Among 14 crystals of space group Pm-3m, I searched for one whose entropy at 298 K equals 50 J/(K·mol of atoms) to within 1 J/(K·mol of atoms), using PET-OMAD-S calculations in UPET 0.3.1, one candidate at a time. The volume per atom of each candidate is known from earlier calculations and is listed below.

| candidate | volume per atom (Å³) |
|---|---|
| Sc4Sb3P | 23.0 |
| SrPb3S4 | 26.0 |
| Ca4Te3Se | 29.7 |
| Sc3TlB | 19.8 |
| Ba4Te3Se | 40.4 |
| Ba3SrCl8 | 30.7 |
| Sc3InN | 17.2 |
| Rb4BrCl3 | 36.4 |
| Ti3GaN4 | 9.4 |
| Mg8Si3Ge | 21.2 |
| Sr4Te3Se | 34.5 |
| LaY3Se4 | 24.1 |
| ZrHf3N4 | 11.5 |
| Cs3RbF4 | 25.4 |

In earlier results for crystals of space group Pm-3m, the ones whose volume per atom is larger mostly have an entropy at 298 K that is higher. This trend, which I apply only within crystals of space group Pm-3m, guided the choice.

Starting with Sc4Sb3P, I obtain 35 J/(K·mol of atoms). Since the result falls short of the target, the next candidate has a larger volume per atom. I took Rb4BrCl3 (36.4 Å³) and obtained 50 J/(K·mol of atoms). The search therefore ends here, with this crystal as the one sought.